I have 11 crystals that contain fluorine to choose from, and I want one with a band gap of 6.1 eV within 0.2 eV. I compute the band gap for one candidate at a time, with HSE06@PBE in GPAW 26.7.0. Before these calculations, the structures had been relaxed with r2SCAN. The following table lists the known mean atomic mass for each candidate.

```
candidate,mean atomic mass (u)
Cs3PtF5 (P4/mbm),76.53
Cs2InAgClF5 (I4mm),61.90
KBiF4 (R-3m),54.01
BiOF (R-3m),81.33
CsTlF3 (Fm-3m),78.86
CaZn3F8 (Pm-3m),32.35
Cs2GeF6 (Fm-3m),50.27
KCdCO3F (P-6m2),32.93
NaMgF3 (Pnma),20.86
CsF (rock salt),75.95
BeF2 (fluorite),15.67
```

For crystals that contain fluorine, the band gap is mostly smaller where the mean atomic mass is higher, according to earlier results. This guided my choice.

First I calculated KCdCO3F, and the band gap is 3.8 eV. The value is too low. So the next pick is BeF2, whose mean atomic mass is lower, at 15.67 u. It gives 8.6 eV. Drawing a straight line through the two latest results suggests a mean atomic mass of roughly 24.66 u. The closest remaining crystal is NaMgF3, at 20.86 u, which yields 9.4 eV. The rule of thumb failed for NaMgF3, whose result moved away from the target. The mean atomic mass alone does not settle it, so the search continues. Since the result is too high, I moved to CaZn3F8, whose mean atomic mass is higher at 32.35 u. The result is 6.1 eV. This crystal meets the target of 6.1 eV, and I stopped the search here.